Adjusting the biaxial strain in the (100) plane to obtain a target mean nearest-neighbour distance for Ni3PdSi2Ge2 (Pm)

We searched for the biaxial strain in the (100) plane that brought the mean nearest-neighbour distance of Ni3PdSi2Ge2 (Pm) to 2.338 Å, within 0.001 Å, using PBEsol calculations performed with GPAW 26.7.0. The grid of settings comprised 0, +0.8, +1.6 and +2.4 % only.

Starting at +1.6 %, we obtained 2.335 Å.

The value obtained so far was too low. Since stretching a crystal usually moves its atoms apart, the next run used +2.4 %, which gave 2.338 Å. This agreed with the target of 2.338 Å within the tolerance, and no more runs were needed after two runs.